We want to know at which strain along [001] under uniaxial stress the uniaxial stress of CuPt3 (Pmmm) comes to -6.339 GPa, allowing 0.500 GPa either way. PBE calculations in CP2K will tell us. The settings you can choose from are -2.4, -1.2, +1.2 and +2.4 %, and nothing in between can be run.

We start at +1.2 % and get 2.083 GPa. The current value is too high. We know that more stretching needs more tensile stress. That points to -1.2 % as the next setting, and it gives -2.792 GPa. Drawing a straight line through the last two results, we expect the target at about -2.9 %. We run at the closest available setting, -2.4 %, and get -6.362 GPa. This lies within the tolerance of the target, so no further runs are needed.